The following runs, performed with r2SCAN in VASP 6.6.1, seek the biaxial strain in the (100) plane that brings the strain normal to the plane of IrWO4 (Cmmm) to 0.28 %, with a tolerance of 0.05 %. Calculations are available only at the following settings: -1, -0.5, +0.5 and +1 %.

The first run, at +0.5 %, gives -0.25 %.

So far the result is too low. It is known that a crystal that is stretched in a plane usually gets thinner across it. The search therefore moves to -0.5 %, which yields 0.27 %.

With this result inside the tolerance, the search is complete after two runs.